## NaNiO2 (P2_1/c): setting the mean nearest-neighbour distance by means of the biaxial strain in the (001) plane

The question is at which biaxial strain in the (001) plane the mean nearest-neighbour distance of NaNiO2 (P2_1/c) reaches 2.028 Å, within 0.001 Å. Calculations with PET-OMat-S in UPET provide the answer. Only the settings 0, +1, +2 and +3 % can be examined, as the runs are restricted to these values.

Starting at 0 %, the calculation gives 2.020 Å. Because stretching a crystal usually moves its atoms apart, a result that is too low points to the side of the range where +1 % lies, and the run at that setting gave 2.023 Å.

A straight line through the last two results reaches the target at about +2.7 %. The nearest available setting is +3 %, which gives 2.028 Å. This lies within the tolerance, and the search ended there.